We have 9 crystals that contain germanium and want one with an estimated Vickers hardness of 18 GPa, give or take 1 GPa. Each candidate gets its own PBEsol calculation in the unnamed plane-wave code. Each candidate's mean nearest-neighbour distance comes from earlier calculations and appears in the table below.

```
candidate          mean nearest-neighbour distance (Å)
SiGeSnN4 (P2_1/m)                                 1.81
Si9GeSn2 (Cm)                                     2.39
Si7GeC8 (P3m1)                                    1.89
Ge2SnC3 (Imm2)                                    2.00
SiGe3 (P-4m2)                                     2.42
Si3Ge3Sn2 (P3m1)                                  2.47
Si9Ge5 (R3m)                                      2.37
Si9GeSn2 (P31m)                                   2.40
Si7Ge (Pmm2)                                      2.36
```

Earlier results for crystals that contain germanium show that those with a larger mean nearest-neighbour distance mostly have a lower estimated Vickers hardness. This trend guides the choice of candidates.

The search starts with Si7Ge. Its estimated Vickers hardness is 9 GPa. Too low. We turn to Si7GeC8, whose mean nearest-neighbour distance is smaller at 1.89 Å, and obtain 27 GPa. Since the value lies above the target, we choose Ge2SnC3 for its larger mean nearest-neighbour distance, 2.00 Å. Its result is 19 GPa. The result meets the target of 18 GPa, so this crystal is the answer.